## The mean nearest-neighbour distance of HfTiCN (R3m) as a function of shear strain between [1-100] and [0001], with a search for a target value

For HfTiCN (R3m), I want the shear strain between [1-100] and [0001] that puts the mean nearest-neighbour distance at 2.171 Å, within 0.001 Å. The runs use PBEsol in Quantum ESPRESSO 7.5. My calculations cover 0, +0.75, +1.5 and +2.25 % and nothing else.

The first run, at 0 %, gives 2.186 Å. At the extreme setting used first, the computed value is too high. The remaining settings lie on a single side, and +0.75 % is taken next. It gives 2.178 Å. Drawing a straight line through the last two results, I expect the target at about +1.41 %. At +1.5 %, the nearest setting, I get 2.170 Å. This result is within the tolerance, which ends the search after three runs.